# On the dependence of the density of ZrO2 (P2_1/c) on biaxial strain in the (001) plane

The question taken up next concerns ZrO2 (P2_1/c): which biaxial strain in the (001) plane gives it a density of 6.110 g/cm³, to within 0.010 g/cm³? It is settled by calculations with PET-MAD-S 1.6+D3(BJ) in UPET 0.3.1. Calculations are available at -4.5, -3, -1.5 and 0 % and at no other settings.

Starting at -3 % gives a value of 5.993 g/cm³.

So far the result is too low. It is known that stretching a crystal usually lowers its density, and this points the search toward -4.5 %. The value there is 6.108 g/cm³.

The search ends here. At -4.5 % the value is 6.108 g/cm³, close enough to 6.110 g/cm³, and two runs were made in all.